### Finding the strain along [001] under uniaxial stress that gives Al3GaAs2P2 (Pm) the wanted mean nearest-neighbour distance

Our question is this: which strain along [001] under uniaxial stress brings the mean nearest-neighbour distance of Al3GaAs2P2 (Pm) to 2.3940 Å, to within 0.0006 Å? To find out, we run calculations with GFN1-xTB in tblite. One practical point before we go on: calculations can be done only at 0, +0.8, +1.6 and +2.4 %.

At 0 %, the first calculation gives 2.3897 Å. Our result is too low, so we need to move the setting. We know that stretching a crystal usually moves its atoms apart. That points us to +1.6 %, which gives 2.3973 Å. A linear estimate based on the last two runs points to about +0.91 %. At +0.8 %, the nearest available setting, the result is 2.3936 Å. We have hit the target of 2.3940 Å closely enough, so no more runs are needed. In total the search took three runs.